### Finding the strain along [001] under uniaxial stress at which AlGa2Ag3O6 (C2/m) reaches a target volume per atom

We want a volume per atom of 11.64 Å³ for AlGa2Ag3O6 (C2/m), within 0.01 Å³. The setting to change is the strain along [001] under uniaxial stress. All runs are PBEsol calculations in the unnamed plane-wave code. Only a fixed set of settings can be used. These are -1, 0, +1 and +2 %.

At +1 %, the first run gives 11.61 Å³.

From physics we know that stretching a crystal usually gives it more volume. The current value is too low, so we move to +2 %. The result is 11.64 Å³.

It is within the tolerance. So two runs were enough to reach the target.